We search 10 crystals of three elements for a band gap of 1.860 eV, within 0.100 eV, running WC in FLEUR on a single candidate at each step. A relaxation with PBEsol precedes these calculations and supplies the crystal structures. The following table gives the mean atomic mass of the candidates, known before the search.

<table>
<tr><th>candidate</th><th>mean atomic mass (u)</th></tr>
<tr><td>MgZnO2 (Cm)</td><td>30.4</td></tr>
<tr><td>HfCoAs (half-Heusler)</td><td>104.1</td></tr>
<tr><td>TiSnC2 (P-4m2)</td><td>47.6</td></tr>
<tr><td>Na4BrCl3 (Pm-3m)</td><td>34.8</td></tr>
<tr><td>TaRuO4 (Cmmm)</td><td>57.7</td></tr>
<tr><td>CdAuSn2 (P-3m1)</td><td>136.7</td></tr>
<tr><td>GaAlN2 (P-6m2)</td><td>31.2</td></tr>
<tr><td>GaInSb2 (P3m1)</td><td>107.0</td></tr>
<tr><td>RbCdF3 (cubic perovskite)</td><td>51.0</td></tr>
<tr><td>NaLi2Sb (Heusler)</td><td>39.7</td></tr>
</table>

Earlier results for crystals of three elements show that those with a higher mean atomic mass mostly have a smaller band gap. This guides the choice of the next candidate. First, we calculate NaLi2Sb and obtain 0.720 eV. To bring the result up toward the target, we choose a lower mean atomic mass: MgZnO2 with 30.4 u, giving 1.782 eV. That identifies the crystal in question, which ends the search after two runs.